## Data for SiC (R3m): volume per atom against biaxial strain in the (0001) plane

Calculations with MEAM in LAMMPS were used to determine the biaxial strain in the (0001) plane at which the volume per atom of SiC (R3m) reaches 10.442 Å³, within 0.020 Å³. No settings other than -1, -0.5, 0, +0.5 and +1 % were considered in the calculations.

A first run is made at 0 %. It gives 10.352 Å³.

The next run used +0.5 %, which gave 10.443 Å³. This setting was chosen on the side indicated by physics, since stretching a crystal usually gives it more volume and the preceding value was too low. The target is met: +0.5 % gives 10.443 Å³, after two runs in total.